**Density of Cu3AuO8 (Amm2) as a function of pressure**

This record follows a search for the pressure that brings the density of Cu3AuO8 (Amm2) to 7.293 g/cm³, within 0.040 g/cm³. All runs used PBE+D3(BJ) in VASP. Results can be looked up for the settings 0, 2, 4 and 8 GPa, but not for any intermediate setting.

We start at 0 GPa, which gives 6.497 g/cm³. We know that pressure raises the density. With the value too low, the next run uses 4 GPa and gives 6.977 g/cm³.

A straight line through the two latest points meets the target at roughly 6.6 GPa, so the next run is at the nearest available setting, 8 GPa. It yields 7.291 g/cm³. Since this is within the tolerance, the search is complete.